The aim is to find the biaxial strain in the (001) plane at which HfO2 (P4_2/nmc) has an in-plane stress of −5.091 GPa, to within 0.900 GPa. The runs use PBE in CP2K. The settings available for the runs are -1.6, -0.8, +0.8 and +1.6 %, and no others.

First setting: −1.6 %. Result: −9.715 GPa. Because more stretching needs more tensile stress and the current value is too low, the next setting to try is +0.8 %. This yields 4.814 GPa.

The linear estimate from the last two runs puts the target near −0.84 %. We run at −0.8 %, the closest setting available, and get −4.621 GPa. This meets the target of −5.091 GPa within the tolerance. The search is complete.

All runs so far are collected in the following table, in chronological order.

| strain (%) | in-plane stress (GPa) |
|---|---|
| −1.6 | −9.715 |
| 0.8 | 4.814 |
| −0.8 | −4.621 |